Matching a target formation energy among crystals of four elements

This brief searches 10 crystals of four elements for one whose formation energy is -2.610 eV/atom, to within 0.100 eV/atom. Each candidate is calculated in turn with r2SCAN, using the unnamed plane-wave code.

For each candidate, the volume per atom is already available from earlier calculations.

| candidate | structure | volume per atom (Å³) |
|---|---|---|
| ZrTi2Pb3O9 | Cmmm | 12.98 |
| Zn4Cu4AsP3 | P-43m | 15.30 |
| AlInBAs3 | Cm | 21.06 |
| Ba3Cu4PbTe8 | I4mm | 30.68 |
| La2AlGaNi8 | P-6m2 | 14.72 |
| Ba2LaRuO6 | R-3 | 15.69 |
| TiSnPb2O6 | R3m | 13.06 |
| Na6AgAuO4 | Cmmm | 17.81 |
| Mg2CuHg3O6 | C2/m | 13.30 |
| ZrTiV2O8 | P1 | 10.55 |

Within crystals of four elements, those with a larger volume per atom have mostly shown a higher formation energy in earlier results, and this guides the search.

For Mg2CuHg3O6, the first candidate, the calculated formation energy is -1.269 eV/atom.

Since the value is too high, we turn to ZrTiV2O8, with a smaller volume per atom of 10.55 Å³. The result is -3.030 eV/atom.

A linear estimate from the last two results places the target near a volume per atom of 11.21 Å³. The closest remaining candidate is ZrTi2Pb3O9 (12.98 Å³), which yields -2.565 eV/atom.

That matches the target of -2.610 eV/atom, so this is the crystal that was sought.